# Biaxial strain in the (001) plane and the density of ZrHf2TiN4 (Cm)

The aim is to find the biaxial strain in the (001) plane at which ZrHf2TiN4 (Cm) has a density of 10.1 g/cm³ within 0.1 g/cm³, using LDA calculations in VASP 6.6.1. Runs are available only at -3, -1.5, 0, +1.5 and +3 %.

At +1.5 %, the starting point, the result is 10.4 g/cm³.

The last result is too high. Given that stretching a crystal usually lowers its density, the search continues with +3 %. The result there is 10.2 g/cm³.

This is within the tolerance, and the search ends.